At what biaxial strain in the (100) plane does ZnAgPt2 (Pmmm) have a strain normal to the plane of -1.20 %, to within 0.20 %? I find out with calculations in VASP, using PBEsol. For this question I am restricted to runs at -2, -1, +1 and +2 %.

The first run, at -2 %, gives 2.18 %. I next try -1 %, because the current value is too high and a crystal that is stretched in a plane usually gets thinner across it. The run gives 1.01 %. Drawing a straight line through the two latest results, I expect the target at roughly +0.9 %. The nearest setting I can use is +1 %. It gives -0.90 %. The last step went the right way but not far enough, so I go on to +2 %. It gives -1.70 %. No available setting meets the target. The neighbouring settings +1 % and +2 % give results on either side of -1.20 %, and neither is close enough. I report +1 % as the closest, with -0.90 %, and estimate by linear interpolation that the target would be reached at about +1.4 %.